Selection of a crystal from crystals of three elements by its volume per atom

We screen 11 crystals of three elements for a volume per atom of 14.516 Å³, allowing 0.700 Å³, with sequential PBE+D3(BJ) calculations in SIESTA 5.4.2. The following table gives the known mean atomic mass of each candidate.

| candidate | mean atomic mass (u) |
|---|---|
| MgSiP2 (Pna2_1) | 29 |
| MgGeN2 (R-3m) | 31 |
| B3P2N (Imm2) | 18 |
| ZnGa2Se4 (I-42m) | 74 |
| Ga2TeSe (P-6m2) | 87 |
| NaMgAs (P4/nmm) | 41 |
| Si2N2O (Cmc2_1) | 20 |
| Al2SbP (P-4m2) | 52 |
| In2SbAs (P3m1) | 107 |
| LiInF4 (R-3m) | 33 |
| RbAsO2 (Pbcm) | 48 |

For crystals of three elements, a higher mean atomic mass mostly goes with a larger volume per atom in earlier results. We use this trend to choose the next candidate. The first candidate is NaMgAs, whose volume per atom comes out at 22.322 Å³. Since the result is too high, the next candidate has a lower mean atomic mass. Si2N2O (20 u) gives 11.735 Å³. From a straight line through the two most recent results, the target corresponds to a mean atomic mass of about 26 u. The closest remaining crystal is MgSiP2 (29 u), with a result of 20.789 Å³. The search ends here without a match. Taken together with the rule that guides the search, the results so far place the wanted crystal at a mean atomic mass between 20 u and 29 u, yet none of the untried candidates lies in that range. The closest result is that of Si2N2O, with 11.735 Å³.